Which share of Br replaced by Cl gives Zn2PBr (P3m1) a lattice parameter a of 3.938 Å? The tolerance is 0.001 Å. Runs with PBEsol+D3(BJ) in SIESTA settle this. Only the settings 0, 33.3, 66.7 and 100 % are available for runs.

The search starts at 33.3 %. The value there is 3.948 Å. The result is too high. A second point is needed to find the direction. At 66.7 % the value is 3.942 Å.

A linear estimate from the last two runs puts the target near 89 %. The run is made at 100 %, the closest setting. The result is 3.938 Å. This value counts as a match for the target of 3.938 Å. The search ends here.